The question for La2Au2SnAs (P-6m2) is at which biaxial strain in the (0001) plane its volume per atom reaches 25.257 Å³, within 0.006 Å³. We answer it with CHGNet 0.3.0 calculations in the chgnet package. The choice is restricted to the settings we can actually run, which are -3, -2, -1 and 0 %.

First up is 0 %, giving 25.380 Å³.

So far the result is too high. We know that stretching a crystal usually gives it more volume, so that points to −1 % as the next setting. It gives 25.357 Å³.

We are heading the right way, just not far enough yet. At −2 % the result is 25.319 Å³.

A linear estimate from the last two points puts the target near −3.6 %, so we run the closest setting, −3 %, and get 25.254 Å³.

Done. At −3 % the result is 25.254 Å³, close enough to 25.257 Å³, and it took four runs.